## Search over thickness of a film with (001) faces for the density of states near the Fermi level of W2Mo (I4/mmm)

At which thickness of a film with (001) faces does W2Mo (I4/mmm) have a density of states near the Fermi level of 0.791 states/eV per atom? Tolerance 0.010 states/eV per atom. Runs use WC in PySCF. Relaxation was done separately, with PBEsol. Settings are limited to 4.7, 9.4, 14.2 and 18.9 Å. Other values cannot be run.

Initial setting 14.2 Å. Got 0.824 states/eV per atom.

Too high. Probe at 9.4 Å to find the direction. It gives 1.020 states/eV per atom.

Direction was wrong. Other side, 18.9 Å, gives 0.787 states/eV per atom.

The result is within the tolerance. The search is finished after three runs.